The density of HfC (rock salt) is to reach 13.13 g/cm³, within 0.03 g/cm³, by a suitable choice of pressure. Calculations with PBE in Quantum ESPRESSO find it. Runs are possible only at 0, 4, 8 and 12 GPa.

Run 1, at 0 GPa, gives 12.55 g/cm³. Because pressure raises the density, a result that is too low calls for 8 GPa next. It gives 12.96 g/cm³.

The last two runs, joined by a straight line, meet the target at about 11.3 GPa. At 12 GPa, the nearest setting, the result is 13.14 g/cm³. This lies within the tolerance, so the search ends after three runs.